Adjustment of pressure to obtain a prescribed maximum zone-centre phonon frequency without LO shift for ZnS (wurtzite)

This section describes a search for the pressure that brings the maximum zone-centre phonon frequency without LO shift of ZnS (wurtzite) to 366.6 cm⁻¹, with a tolerance of 3.0 cm⁻¹. All runs use PBEsol in VASP. Only the settings 0, 2.5, 5 and 10 GPa are available for runs.

The first run is made at 0 GPa and gives 337.1 cm⁻¹. With the first run made at a limit of the range and its value too low, settings on only one side are left for consideration. 5 GPa is selected next. The result is 365.1 cm⁻¹. The search therefore ends, the target of 366.6 cm⁻¹ having been reached within the tolerance after two runs.